The question here is which pressure gives Co3Ru2Si10 (R-3m) a volume per atom of 13.062 Å³, within 0.030 Å³. We calculate the volume per atom with PBEsol, using VASP. We can only run the calculations at 0, 2.5, 5, 7.5 and 10 GPa.

The first run, at 10 GPa, gives 12.769 Å³. The current value is too low, and pressure lowers the volume per atom. The next setting is therefore 7.5 GPa. It returns 12.909 Å³. From a linear estimate based on the last two runs, we expect the target near 4.8 GPa. We run at 5 GPa, the closest available setting, and obtain 13.058 Å³. The search stops here, with three runs in total, because this value matches 13.062 Å³ closely enough.